Which of 9 crystals of the WC type has a shear modulus of 284.15 GPa, within 8.00 GPa? The shear modulus is calculated with PBEsol in the unnamed plane-wave code, one candidate at a time.

Volume per atom for each candidate, from earlier calculations:

```
candidate,volume per atom (Å³)
LaLu,31.064
NbP,15.589
NbC,11.349
NbN,10.655
VN,8.338
HfN,11.722
WP,14.257
AuPt,16.002
TaN,10.628
```

Past results for crystals of the WC type: where the volume per atom is larger, the shear modulus is mostly lower. Choosing candidates on that basis. Started with TaN. Its shear modulus comes out at 257.30 GPa. The value is too low, so the next pick has a smaller volume per atom. VN, with 8.338 Å³, gives 281.39 GPa. This crystal meets the target of 284.15 GPa. Search ended after two runs.